At which strain along [11-20] under uniaxial stress does the band gap of InSe (P6_3/mmc) reach 1.597 eV, within 0.007 eV? To answer this, calculations with TASK in VASP 6.6.1 are run at several settings. The structures used here were not relaxed with the same method but had been relaxed beforehand with r2SCAN+D3(BJ). A run is possible at each of -1, -0.5, 0, +0.5 and +1 %, and these are the only settings we can use.

We begin at 0 %, where the calculation yields 1.538 eV. The result is too low, but a single run leaves the direction open. A second calculation at +1 % gives 1.464 eV. A linear estimate from the last two runs places the target at roughly -0.80 %, so the next run is at the nearest available setting, -1 %. It gives 1.598 eV. The result is close enough to the target value of 1.597 eV to fall within the tolerance, and the search is complete after three runs.